For LiBr (rock salt), the question is which share of Li replaced by Cs gives a longitudinal speed of sound of 3.88 km/s, with a tolerance of 0.08 km/s. The runs use PBEsol in Quantum ESPRESSO. Calculations are available only at 0, 25, 75 and 100 %.

Starting at 25 %, the result is 3.10 km/s. That is too low. To find out which way the value moves, a second run is made at 100 %, and it gives 2.30 km/s.

The last step went the wrong way, so the next run is at 0 %, on the other side. It gives 3.86 km/s. The result is within the tolerance, and with that the search is complete after three runs.

All the runs described above are collected in the following table, in the order they were carried out.

| share replaced (%) | longitudinal speed of sound (km/s) |
|---|---|
| 25 | 3.10 |
| 100 | 2.30 |
| 0 | 3.86 |